The aim is a band gap of 1.31 eV (within 0.08 eV) among 14 crystals that contain cadmium. rev-vdW-DF2 calculations in CP2K treat one candidate at a time. Before the present calculations, each structure was relaxed with PBEsol. Below, the candidates are listed with their known mean atomic mass.

```json
[
  {"candidate": "Li2CdSnS4", "structure": "Pmn2_1", "mean atomic mass (u)": 46.7},
  {"candidate": "Li2CdAg", "structure": "F-43m", "mean atomic mass (u)": 58.5},
  {"candidate": "ZnCd2Pt", "structure": "P4/mmm", "mean atomic mass (u)": 121.3},
  {"candidate": "Cd6Te3Se2S", "structure": "C2/m", "mean atomic mass (u)": 103.9},
  {"candidate": "Mg2Zn3CdO6", "structure": "P3m1", "mean atomic mass (u)": 37.8},
  {"candidate": "Cd5TeSe2S2", "structure": "Imm2", "mean atomic mass (u)": 91.2},
  {"candidate": "CdTiO3", "structure": "R-3", "mean atomic mass (u)": 41.7},
  {"candidate": "CdPb3Te2Se2", "structure": "R3m", "mean atomic mass (u)": 143.4},
  {"candidate": "ZnCd2SeS2", "structure": "I-4m2", "mean atomic mass (u)": 72.2},
  {"candidate": "CdZnS2", "structure": "P6_3mc", "mean atomic mass (u)": 60.5},
  {"candidate": "ZnCd2Se3", "structure": "P3m1", "mean atomic mass (u)": 87.9},
  {"candidate": "Cd3Pb2SeS4", "structure": "Imm2", "mean atomic mass (u)": 95.9},
  {"candidate": "Zn3Ga2Cd3", "structure": "Amm2", "mean atomic mass (u)": 84.1},
  {"candidate": "Cd2Pb2SeS3", "structure": "P3m1", "mean atomic mass (u)": 101.8}
]
```

Guided by earlier results for crystals that contain cadmium, in which a higher mean atomic mass mostly accompanies a smaller band gap, the search picks candidates accordingly.

We begin with ZnCd2SeS2, obtaining 0.94 eV. Next is Li2CdAg, whose mean atomic mass of 58.5 u is lower. Its result is 0.00 eV. Against expectation, Li2CdAg moves the result away from the target, so more than mean atomic mass is at work. The search proceeds. Since the value is too low, Mg2Zn3CdO6 is tried next, having a lower mean atomic mass of 37.8 u. It yields 1.34 eV. This identifies the crystal sought, which concludes the search.